We have 16 crystals of space group R3m and want one whose minimum direct gap is 1.90 eV, give or take 0.10 eV. The minimum direct gap is calculated with VASP 6.6.1 at the r2SCAN+rVV10 level, one crystal at a time. Note for beginners: the structures were not relaxed with the same method. That step was done beforehand with PBEsol. Before we start, here is the mean atomic mass of each candidate, which is known in advance.

```
candidate    mean atomic mass (u)
ScGaAsP                     55.14
Si2GeSn                     61.88
Na3LiICl3                   38.65
MgCdGe2O4                   43.25
ZrTiPb2O6                   64.95
Cd4HgTe5                   128.82
Y2Sc2GaN5                   40.75
Cs2TeBr3Cl3                 82.16
MgScGa3CdO8                 37.06
GaAlP2                      39.66
GeSn3Te4                   117.39
Si5Ge2                      40.81
K3Li3AsP                    30.50
Y2ScInN4                    49.20
Sc3PO7                      25.26
Ga2CdO4                     45.12
```

In earlier results for crystals of space group R3m, the mean atomic mass and the minimum direct gap mostly move in opposite directions, with a higher mean atomic mass going with a smaller minimum direct gap. This tells us which candidate to pick.

We start with MgScGa3CdO8, whose minimum direct gap comes out as 3.00 eV.

We are above the target, so we go to Si2GeSn, whose mean atomic mass is higher at 61.88 u. This gives 0.17 eV.

Fitting a straight line to the last two results, we expect the target near a mean atomic mass of 46.71 u. We try Ga2CdO4, the nearest remaining candidate at 45.12 u, and get 2.07 eV.

A straight line through the last two results puts the target at a mean atomic mass of about 46.62 u. Of the crystals left, Y2ScInN4 comes nearest, with 49.20 u, and it gives 1.88 eV.

The result is near enough to 1.90 eV, and this crystal is the one we wanted.